Which of 10 crystals of space group Cm has a formation energy of −0.35 eV/atom, within 0.04 eV/atom? Calculations with MACE-MPA-0 in MACE are run for one candidate at a time. Earlier calculations give the mean nearest-neighbour distance of each candidate. The values are listed below.

| candidate | mean nearest-neighbour distance (Å) |
|---|---|
| Si13Ge | 2.369 |
| AlGa3As2P2 | 2.405 |
| Cd4B3SbO10 | 1.659 |
| Al5InN6 | 1.916 |
| AlGa3SbAs2P | 2.451 |
| GeSb2Te2S2 | 2.585 |
| Ga6In2SbAsP6 | 2.431 |
| Co5Pd3Si8 | 2.295 |
| Hf2Ta3NbC6 | 2.234 |
| ScAlIn4N6 | 2.077 |

For crystals of space group Cm, those with a larger mean nearest-neighbour distance have mostly shown a higher formation energy in earlier results. The choice of the next candidate follows this pattern. The calculation begins with Co5Pd3Si8 and yields −0.53 eV/atom. The target lies above this value. The next crystal should have a larger mean nearest-neighbour distance, and AlGa3As2P2, at 2.405 Å, is chosen. Its result is −0.43 eV/atom. A straight line through the last two results puts the target at a mean nearest-neighbour distance of about 2.493 Å. Of the remaining candidates, AlGa3SbAs2P comes nearest, with 2.451 Å. It gives −0.33 eV/atom. It meets the target of −0.35 eV/atom within the tolerance. The search ends after three runs.